Calculations with PBE in GPAW 26.7.0 are used to determine the share of Ge replaced by C at which Si7Ge3 (Imm2) reaches a volume per atom of 21.66 Å³, allowing a deviation of 0.40 Å³. Calculations are available only at 0, 33.3, 66.7 and 100 %, so the answer can be given only in terms of these settings.

A first calculation at 66.7 % gives a value of 16.20 Å³. Since the result is too low and the direction of change is not yet known, a second run is carried out at 100 %, which yields 13.74 Å³. The last step went the wrong way, so the next run is made on the other side, at 33.3 %, giving 18.65 Å³. The last step went in the right direction but not far enough, so the next run is made further on, at 0 %, giving 21.43 Å³. Since this agrees with the target of 21.66 Å³ within the tolerance, no further runs are needed.